To find at which biaxial strain in its plane the band gap of InSbTe3 (single layer) comes to 0.20 eV, within 0.01 eV, we ran calculations with PBEsol in VASP 6.6.1. Only the settings -2, -1, 0, +1 and +2 % can be used for the calculations.

A first run at +2 % gives 0.37 eV. The starting setting sat at the edge of what is available, and the value it produced is too high. That leaves only settings on one side. Running +1 % next gives 0.31 eV. From the last two runs, a linear estimate places the target near -0.8 %. The run at -1 %, the nearest available setting, gives 0.20 eV. That is within the accepted range of the target, so the search finishes here.